I am searching 9 crystals that contain beryllium for a band gap of 1.633 eV, within 0.300 eV, calculating one candidate at a time with rSCAN in VASP 6.6.1. Before these runs, the structures were relaxed with PBEsol. Candidates with their mean atomic mass, known in advance:

| candidate | mean atomic mass (u) |
|---|---|
| BeSiAs2 (R3m) | 46.7 |
| KBe2BO3F2 (R-3c) | 17.1 |
| ZnBe3SO3 (Pm) | 21.6 |
| KBe2BO3F2 (R32) | 17.1 |
| BePd2 (I4/mmm) | 74.0 |
| BeSiP2 (R3m) | 24.8 |
| Be2Si2As3P (Pm) | 41.2 |
| Be2Cd4Se3S3 (P3m1) | 66.7 |
| ZnBe3TeO3 (Pm) | 33.5 |

From what I have seen before for crystals that contain beryllium, the band gap tends to fall as the mean atomic mass rises. I pick candidates on that basis.

Starting with BePd2, I get a band gap of 0.000 eV.

That is too low, so next is a crystal with a lower mean atomic mass: Be2Cd4Se3S3, at 66.7 u. It gives 1.489 eV.

Good enough: this crystal meets the target, and it took two runs.